The question here is at which strain along [111] under uniaxial stress the Fermi velocity of YSn3 (Cu3Au type) reaches 6.97 ×10⁵ m/s, within 0.01 ×10⁵ m/s. It is answered with PBEsol calculations in the unnamed code. For this question the available runs cover -3.6, -2.4, -1.2 and 0 % only.

A first calculation at 0 % returns 7.18 ×10⁵ m/s. Too high at the extreme setting, so the next run moves inward. At −2.4 % the result is 7.05 ×10⁵ m/s. A straight line through the last two runs reaches the target at about −3.9 %. The nearest available setting is −3.6 %, which gives 6.97 ×10⁵ m/s. The result lies within the allowed deviation from the target, so the search ends after three runs.

All runs from the steps above are collected in the table below, kept in the order in which they were done.

| strain (%) | mean Fermi velocity (×10⁵ m/s) |
|---|---|
| 0 | 7.18 |
| −2.4 | 7.05 |
| −3.6 | 6.97 |